We want to find the share of Ga replaced by In at which AlGa3O6 (Cm) has a density of 6.026 g/cm³, within 0.030 g/cm³. The runs are done with PBE, using VASP. We should keep in mind that runs can only be made at the following settings: 0, 33.3, 66.7 and 100 %.

We begin at 100 % and obtain 6.092 g/cm³.

With the first run at one end of the range and its value too high, there is only one direction left to search. 33.3 % comes next and yields 5.456 g/cm³.

The target lies between the results at 33.3 % and 100 %, so we try 66.7 %, which lies between them. It gives 6.008 g/cm³.

The result is close enough to the target of 6.026 g/cm³, and no further runs are needed.

Between the runs, by interpolation, precisely 6.026 g/cm³ corresponds to about 73.8 %.